Here the search runs over 12 crystals that contain aluminium: the aim is an effective hole mass of 1.16 mₑ, within 0.06 mₑ, and each candidate is calculated on its own with PBEsol in VASP. The table that follows sets out the band gap for each candidate, taken from earlier calculations.

| candidate | structure | band gap (eV) |
|---|---|---|
| Mg2AlCuS4 | I-42m | 2.072 |
| Al4GaInP6 | Cm | 1.450 |
| ScAlIn2N4 | R-3m | 1.690 |
| AlHO2 | Pa-3 | 5.434 |
| AlGa5P6 | Pm | 1.462 |
| ScZn4AlO7 | P6_3/mmc | 1.811 |
| AlGaCu2Se4 | P222_1 | 0.496 |
| AlGa3P4 | R3m | 1.448 |
| Mg3Al2O6 | R3m | 3.578 |
| La2ScAlSe6 | P4/mmm | 0.406 |
| Al2In3P5 | R3m | 1.142 |
| Y2Al3GaIn2O12 | R3 | 3.155 |

Looking at earlier results for crystals that contain aluminium, a larger band gap generally comes with a larger effective hole mass. This trend, limited to crystals that contain aluminium, shapes the search. Beginning with Al2In3P5, we obtain an effective hole mass of 0.24 mₑ. Since the value is below the target, a crystal with a larger band gap comes next. Y2Al3GaIn2O12, whose band gap is 3.155 eV, yields 1.72 mₑ. A linear estimate from the two latest results places the target at about 2.393 eV in band gap. Mg2AlCuS4, at 2.072 eV, is the closest remaining candidate, giving 1.13 mₑ. This crystal is the one the search set out to find.